Volume per atom screening of crystals of three elements against a target value

Using UPET with PET-MAD-S 1.6, the volume per atom is calculated for candidates from 15 crystals of three elements, one at a time, until one reaches 16.263 Å³ within 0.600 Å³.

The mean atomic mass is already known for every candidate and is listed below.

| candidate | mean atomic mass (u) |
|---|---|
| LuAuGe (P6_3mc) | 148.2 |
| WSO2 (P4/mmm) | 62.0 |
| LaAlGe (I4_1md) | 79.5 |
| Ba2PdH6 (Cmce) | 43.0 |
| Lu2Si2O7 (C2/m) | 47.1 |
| Sr2ZrO4 (I4/mmm) | 47.2 |
| GaSbN2 (P3m1) | 54.9 |
| Sn3PbSe4 (Pm-3m) | 109.9 |
| K3AuSi4 (Pmmn) | 53.3 |
| VCoSe4 (Cmmm) | 71.0 |
| WSbAs3 (R-3c) | 106.1 |
| Ga5InAs6 (P31m) | 76.1 |
| NbBO4 (I4_1/amd) | 28.0 |
| BaCu2S2 (I4/mmm) | 65.7 |
| Sr3Bi2O8 (R-3m) | 62.2 |

In earlier work on crystals of three elements, those with a higher mean atomic mass were mostly found to have a larger volume per atom. Candidates are picked with this in mind.

A first calculation, for WSO2, returns 16.905 Å³. The result lies above the target. The next choice, GaSbN2, has a lower mean atomic mass of 54.9 u and gives 16.467 Å³. With this the search is complete after two runs: this is the crystal required.